The question is at which strain along [100] under uniaxial stress the volume per atom of Zr2HfCo6Si6 (C2/m) reaches 12.74 Å³, within 0.01 Å³. Calculations with LDA in SIESTA answer it. Only the settings -1.5, -0.75, 0, +0.75 and +1.5 % are available for runs.

The first run is made at 0 %. It gives 12.82 Å³. The last result was too high. It follows from physics that stretching a crystal usually gives it more volume. The search accordingly proceeds to -1.5 %. The run gives 12.74 Å³. The target of 12.74 Å³ is met within the tolerance. The search stops here.